For KTaO3 (cubic perovskite), we search for the biaxial strain in the (001) plane that brings the mean nearest-neighbour distance to 2.165 Å. A result within 0.002 Å counts as a match. The method is PBE, and the program is GPAW. Only the following settings are possible for the runs: -2, -1, 0, +1 and +2 %.

The first result, at 0 %, is 2.181 Å. The value so far is too high. We know that stretching a crystal usually moves its atoms apart. So the next run used -2 %. It gave 2.149 Å. The last two runs give a linear estimate of about -1.0 %. The nearest available setting is -1 %. It gives 2.165 Å. That is close enough to the target of 2.165 Å. The search stops here.